Among 11 crystals that contain titanium, which has a density of states near the Fermi level of 0.22 states/eV per atom, within 0.02 states/eV per atom? We calculate the density of states near the Fermi level for one candidate after another with r2SCAN+SOC in the unnamed plane-wave code. The table lists the known mean atomic mass of every candidate.

| candidate | structure | mean atomic mass (u) |
|---|---|---|
| TiCuIrW | P4mm | 121.9 |
| Ti2S | P6_3/mmc | 42.6 |
| Ti3TaAl2N2 | P3m1 | 50.8 |
| Ti2Pb2P3Cl3 | P-6m2 | 70.9 |
| TiTaAl5Mo | P4/mmm | 57.5 |
| TiV2Si6 | C222 | 35.4 |
| Ti2AlN | P6_3/mmc | 34.2 |
| LaTiAl4 | P6/mmm | 49.1 |
| Ti3C2N | P-3m1 | 30.3 |
| Ti3Ru2W | P4/mmm | 88.3 |
| Ti2CuMo | P4/mmm | 63.8 |

Earlier results for crystals that contain titanium show that those with a higher mean atomic mass mostly have a higher density of states near the Fermi level. This guides the choice of the next candidate.

1. Start with TiCuIrW. The result is 0.67 states/eV per atom.
2. This result is too high. A crystal with a lower mean atomic mass is tried next. That is TiTaAl5Mo, with a mean atomic mass of 57.5 u. It gives 0.53 states/eV per atom.
3. The result exceeds the target. We therefore choose Ti3C2N, whose mean atomic mass is lower (30.3 u), and obtain 0.22 states/eV per atom.

This is the required crystal. The search took three runs.